Calculations with SCAN in VASP 6.6.1 were made one candidate at a time to find which of 10 crystals that contain calcium had a minimum direct gap of 4.26 eV, with a tolerance of 0.10 eV. Before these calculations, the structures had been relaxed with a different method, PBEsol. Before the search, the mean atomic mass of every candidate was available. These values are listed in the table that follows.

```
candidate	structure	mean atomic mass (u)
CaMoO4	I4_1/a	33
CaZrAl2O6	P4/mmm	28
CaH2	Pnma	14
CaGaTlN2	Cm	68
CaSn2PbO6	P4/mmm	58
CaZrAl2O6	R32	28
Ca2NbBiO6	Pmm2	48
CaZrTiPbO6	Pm	48
RbCaSb	P4/nmm	82
CaCu2SnSe4	I-4	75
```

In choosing among the candidates, use was made of earlier results for crystals that contain calcium: those with a higher mean atomic mass had mostly shown a smaller minimum direct gap.

For RbCaSb, the first candidate, the minimum direct gap was 2.17 eV.

The result fell short of the target, and a candidate with a lower mean atomic mass was chosen, CaZrTiPbO6 at 48 u. This gave 3.38 eV.

Since the result was too low, the search moved to CaMoO4, a crystal with a lower mean atomic mass of 33 u. Its value was 3.73 eV.

Too low a value led to CaZrAl2O6 (P4/mmm), whose mean atomic mass of 28 u was lower. The calculation gave 2.86 eV.

Against expectation, the result for CaZrAl2O6 (P4/mmm) lay further from the target, showing that the mean atomic mass was not all that counted. Further candidates followed. As the value was below the target, CaH2 was calculated next, having a lower mean atomic mass, 14 u. It gave 4.24 eV.

The crystal examined last was accordingly the one being looked for.